Finding a wanted density among crystals that contain nitrogen

Among 10 crystals that contain nitrogen, you look for a density of 4.142 g/cm³, with a tolerance of 0.200 g/cm³. The calculations run one by one in MACE with MACE-MPA-0+D3(BJ).

The mean atomic mass is known for all candidates and appears in the following table.

```
candidate         mean atomic mass (u)
Al2PN (P-6m2)                       25
ScInN2 (Pmmn)                       47
Y2Sc3GaN6 (Cm)                      39
Y2AlInN4 (R3m)                      47
ScAlN2 (R-3m)                       25
YN (rock salt)                      51
GaIn3N4 (P6_3mc)                    59
Sc3Ga5N8 (I-4m2)                    37
SiGe2PbN4O2 (P1)                    47
Al2PN (P3m1)                        25
```

The choice follows a trend from earlier results for crystals that contain nitrogen. Where the mean atomic mass is higher, the density is mostly higher as well.

First you compute ScInN2 and get 6.574 g/cm³. Too high, so you choose ScAlN2, whose mean atomic mass is lower at 25 u. The calculation gives 4.264 g/cm³. The value is close enough to 4.142 g/cm³, so this crystal is the answer.